The question for this entry: which of 13 crystals with the Heusler structure has a Fermi velocity of 5.0 ×10⁵ m/s, within 0.2 ×10⁵ m/s? We calculate the Fermi velocity with LDA in Quantum ESPRESSO 7.5, one candidate at a time. The crystal structures were relaxed beforehand with PBEsol, not with the method used for these values.

Each candidate's mean atomic mass is known in advance and given below.

```
candidate	mean atomic mass (u)
TiNi2Au	90.6
GaFe2Au	94.6
MgInNi2	64.1
CuHgPt2	163.6
HfBe2Co	63.9
CrBe2Co	32.2
FeNi2Sb	73.7
VMn2Si	47.2
MnAlCo2	49.9
CuPt2Pb	165.2
Mn2CrSi	47.5
MgNi2Sb	65.9
MnAlAu2	119.0
```

For crystals with the Heusler structure, earlier results show a Fermi velocity that is mostly higher where the mean atomic mass is higher. We let this guide which candidate to try. First up is VMn2Si, with a result of 2.5 ×10⁵ m/s. That is too low, so next we take a crystal with a higher mean atomic mass: GaFe2Au, whose mean atomic mass is 94.6 u. It gives 3.0 ×10⁵ m/s. Below target, so we go to MnAlAu2, whose mean atomic mass is higher at 119.0 u. Result: 7.8 ×10⁵ m/s. End of search, three runs in total. To reach 5.0 ×10⁵ m/s, the crystal would need a mean atomic mass between 94.6 u and 119.0 u, as both the results and the search rule indicate. None of the remaining untried candidates lies there. The closest value we obtained was 3.0 ×10⁵ m/s, for GaFe2Au.